Matching a target ionisation energy within films with (010) faces that contain oxygen

Among 11 films with (010) faces that contain oxygen we look for a crystal whose ionisation energy is 7.31 eV to within 0.10 eV. Each candidate is calculated separately with PBEsol, using Quantum ESPRESSO. For each candidate, the table lists the mean nearest-neighbour distance obtained in earlier calculations.

\begin{tabular}{lrrr}
\hline
candidate & crystal structure & film & mean nearest-neighbour distance (Å) \\
\hline
LiBO2(010) & P2\_1/c & 8.7 Å & 1.486 \\
HfSiO4(010) & Cmmm & 6.5 Å & 1.827 \\
LaCO(010) & C2/m & 4.0 Å & 1.899 \\
MgZn3O4(010) & Cm & 8.1 Å & 1.919 \\
ZrTiPb2O6(010) & Amm2 & 8.0 Å & 2.014 \\
LaYO3(010) & C2/m & 3.8 Å & 2.183 \\
SiSnSO3(010) & – & 9 Å, S at the surface & 1.834 \\
GeSnO4(010) & Cmmm & 6.6 Å & 1.924 \\
K3Se2Cl3O7(010) & – & 8 Å, Se at the surface & 1.822 \\
AuBiO3(010) & Ama2 & 13.2 Å & 2.034 \\
Li2NbSbO6(010) & Amm2 & 6.6 Å & 1.876 \\
\hline
\end{tabular}

For films with (010) faces that contain oxygen, earlier results suggest that a larger mean nearest-neighbour distance usually comes with a lower ionisation energy, so the choice follows that trend. We start with AuBiO3(010), which gives 5.43 eV. Since the value falls short of the target, we turn to a crystal with a smaller mean nearest-neighbour distance, HfSiO4(010) (1.827 Å). Its result is 7.34 eV. HfSiO4(010) meets the target with 7.34 eV, after two runs.